# Choice of share of Ga replaced by Al for a target lattice parameter a in Ga5InN6 (R3)

At what share of Ga replaced by Al does Ga5InN6 (R3) have a lattice parameter a of 5.5265 Å, to within 0.0040 Å? I find out with calculations in UPET 0.3.1, using PET-MAD-S 1.6+D3(BJ). For this question I am restricted to runs at 0, 40, 60, 80 and 100 %.

At 0 % the result is 5.6026 Å.

I began at an extreme setting, and the value came out too high. That leaves the settings on a single side, and of these I take 60 % next. The result is 5.5333 Å.

I keep going the same way, to 100 %, since the last step did not go far enough. It yields 5.4912 Å.

I choose 80 % next, a setting between 60 % and 100 %, whose results enclose the target. It yields 5.5139 Å.

No available setting meets the target. The neighbouring settings 60 % and 80 % give results on either side of 5.5265 Å, and neither is close enough. I report 60 % as the closest, with 5.5333 Å, and estimate by linear interpolation that the target would be reached at about 67 %.